Take Fe (bcc). We change its thickness of a film with (001) faces until the net spin moment per atom is 2.419 μB, within 0.020 μB. The calculations are PBE, done in GPAW. There are runs at 5.7, 9.9, 14.2 and 18.5 Å. Those are the only settings we can use.

We start at 5.7 Å. The result is 2.734 μB.

With the extreme setting yielding an excessive value in the first run, the remaining candidates all lie on a single side. The subsequent calculation at 14.2 Å returns 2.413 μB.

This is close enough to 2.419 μB. We are done, after two runs.